Candidates from a set of 13 crystals of space group P4mm are calculated one at a time with PBE+D3(BJ) in VASP, until one shows a density of 6.33 g/cm³ within 0.10 g/cm³.

The following table gives the mean atomic mass of each candidate, available before the search.

| candidate | mean atomic mass (u) |
|---|---|
| InHgO2 | 86.9 |
| InCuO2 | 52.6 |
| Mg2CdSn3O6 | 51.1 |
| InAgO2 | 63.7 |
| Au2ICl | 139.1 |
| CdPb3O4 | 99.8 |
| TiHgBi2O6 | 76.2 |
| Ba2GaAuCl8 | 68.7 |
| AuSbBr2F2 | 86.1 |
| Zn3CdO4 | 46.6 |
| In4Cu3Sn | 96.1 |
| ZrPbI2O2 | 97.4 |
| AuSbSe2 | 119.2 |

In earlier results for crystals of space group P4mm, the density is mostly higher where the mean atomic mass is higher. This guides which candidate we examine next. The search begins with CdPb3O4, which yields 8.71 g/cm³. Being above the target, this points to a crystal with a lower mean atomic mass, and InCuO2, at 52.6 u, yields 7.19 g/cm³. Since the result is too high, the next candidate has a lower mean atomic mass. For Zn3CdO4 (46.6 u), we obtain 6.35 g/cm³. This crystal meets the requirement, and no further candidates need checking.